On the biaxial strain in the (100) plane required for a given in-plane stress in Sb2O5 (P2_1/c)

The question addressed here is what biaxial strain in the (100) plane gives Sb2O5 (P2_1/c) an in-plane stress of 2.5 GPa, allowing a deviation of 0.5 GPa. It is answered by calculations with PET-MAD-S 1.6 in UPET. Calculations are available only at -1.6, -0.8, +0.8 and +1.6 %.

Starting at +1.6 %, the calculation returns 5.1 GPa.

The result up to this point is too high. Given that more stretching needs more tensile stress, the setting +0.8 % is taken next, and it gives 2.6 GPa. This value meets the target within the tolerance, and the search is therefore complete.